A series of PBE calculations in Quantum ESPRESSO was undertaken to establish the biaxial strain in its plane at which the minimum direct gap of HfBrN (single layer) lies within 0.020 eV of 2.120 eV. The geometries were not relaxed in the present calculations. They had been relaxed earlier with PBEsol. It should be noted that results can be obtained only at 0, +1, +2 and +3 %.

The initial run was made at 0 % and produced 2.166 eV. The first run used the setting at one end of the range, and its value came out too high. That leaves only the settings on one side, so +1 % is tried next. It gives 2.073 eV. The available settings do not permit a result within the tolerance. The results for 0 % and +1 %, which are adjacent, bracket the target of 2.120 eV without either falling inside the tolerance. The setting 0 % comes nearest, with 2.166 eV, and linear interpolation gives an estimate of about +0.5 % for the target.